## Worked example: which pressure yields the wanted lattice parameter a for Ru (hcp)

Our target is a lattice parameter a of 2.6790 Å for Ru (hcp), with a tolerance of 0.0010 Å. The quantity to vary is the pressure. Calculations are done with PBEsol in VASP 6.6.1. Only the settings 0, 2, 4, 6 and 8 GPa are available for the calculations.

Step 1: run at 0 GPa. The value is 2.6894 Å. Physics helps here: pressure usually shortens the lattice parameters. The current value is too high. So we move to 2 GPa. Its result is 2.6842 Å.

We draw a straight line through the last two results. It meets the target near 4.0 GPa. We run at 4 GPa, the closest setting, and get 2.6790 Å. This is within the tolerance. The search ends here.